**The minimum direct gap of crystals that contain nitrogen and a search for a set value**

Among 10 crystals that contain nitrogen, we search for a minimum direct gap of 0.66 eV, with a tolerance of 0.10 eV. The minimum direct gap is calculated for one candidate after another, with PBEsol+SOC in GPAW. The relaxation of the structures was done beforehand, with PBEsol.

The mean atomic mass of each candidate is already known. It is listed below.

| candidate | structure | mean atomic mass (u) |
|---|---|---|
| AlBPN | P3m1 | 20.69 |
| InBN2 | P3m1 | 38.41 |
| ScBN2 | P3m1 | 20.95 |
| Sc2AlInN4 | I4/mmm | 35.97 |
| AlBN2 | P3m1 | 16.45 |
| Sc2AlInN4 | I-4m2 | 35.97 |
| GaBN2 | P3m1 | 27.14 |
| GaBPN | P3m1 | 31.38 |
| YSc2InN4 | I4/mmm | 43.71 |
| GaAlN2 | R3m | 31.18 |

I used a trend from earlier results for crystals that contain nitrogen. In these, a higher mean atomic mass mostly comes with a smaller minimum direct gap.

Our first candidate is InBN2, with a calculated minimum direct gap of 0.80 eV.

That value is too high. We move to a higher mean atomic mass and take YSc2InN4, whose mean atomic mass is 43.71 u. The result is 0.60 eV.

It meets the target within the tolerance. The search needed two runs to find this crystal.